Target: a density of 13.06 g/cm³, within 0.40 g/cm³, among 13 crystals with the antifluorite structure. Each candidate is calculated with PBE in VASP, one after the other.

The mean atomic mass of each candidate is already known and is listed below.

\begin{tabular}{lr}
\hline
candidate & mean atomic mass (u) \\
\hline
Ta2H & 121 \\
Si2Sn & 58 \\
Ba2C & 96 \\
Pb2C & 142 \\
Cu2W & 104 \\
Ge2P & 59 \\
Ca2C & 31 \\
Sr2C & 62 \\
Cd2P & 85 \\
Cu2Re & 104 \\
Au2Ge & 156 \\
Al2H & 18 \\
Co2Te & 82 \\
\hline
\end{tabular}

Among crystals with the antifluorite structure, a higher mean atomic mass mostly goes with a higher density, according to earlier results. This guides the choice of candidates.

First calculated is Ca2C. Its density comes out as 2.46 g/cm³. To raise the result, the search moves to a higher mean atomic mass, choosing Pb2C (142 u). Its result is 9.83 g/cm³. The result lies below the target. Next is Au2Ge, whose mean atomic mass of 156 u is higher, and the calculation gives 12.89 g/cm³. The search ends with Au2Ge, whose result of 12.89 g/cm³ meets the target.